Finding the pressure at which WSiGeO6 (P2) reaches a target lattice parameter a

The question for WSiGeO6 (P2) is this: at which pressure does its lattice parameter a come to 5.352 Å, within 0.020 Å? Calculations with rev-vdW-DF2 in VASP 6.6.1 will tell us. We should keep in mind that runs are possible only at 0, 3, 6 and 9 GPa.

The search opens with a run at 0 GPa, which gives 5.386 Å. So far the result is too high. Physics tells us that pressure usually shortens the lattice parameters, and following that hint we move to 6 GPa, where the value comes out at 5.260 Å.

The straight line through the two most recent runs crosses the target at about 1.6 GPa. Taking the closest available setting, 3 GPa, we find 5.310 Å. No available setting meets the target of 5.352 Å. It lies between the results for 0 GPa and 3 GPa, which are neighbours, but both miss the tolerance. Of these, 0 GPa comes closest with 5.386 Å, and linear interpolation places the target at about 1.3 GPa.